**Which biaxial strain in the (010) plane gives ZrO2 (Pca2_1) the wanted strain normal to the plane**

The aim was to find the biaxial strain in the (010) plane at which the strain normal to the plane of ZrO2 (Pca2_1) reached -0.940 %, within 0.200 %. Calculations with HSE06 in VASP were used. Runs were possible only at -3, -1.5, +1.5 and +3 %.

Run 1 was made at +3 % and gave -1.716 %. The last value came out too low. As a crystal that is stretched in a plane usually gets thinner across it, the appropriate side was clear, and +1.5 % produced -0.953 %. This was within the tolerance, and the search for -0.940 % ended after two runs.